### Which strain along [11-20] under uniaxial stress gives the wanted density for Ru (hcp)

At which strain along [11-20] under uniaxial stress does the density of Ru (hcp) equal 12.851 g/cm³, within 0.010 g/cm³? Calculations with LDA in GPAW 26.7.0 settle it. The search is limited to -1.5, -0.75, 0, +0.75 and +1.5 %. Runs cannot be made at any other setting.

The search starts at −0.75 %. The result is 12.959 g/cm³. So far the result is too high. Since stretching a crystal usually lowers its density, the search moves to +0.75 %. That run gives 12.854 g/cm³. The result meets the target of 12.851 g/cm³ within the tolerance. The search stops after two runs.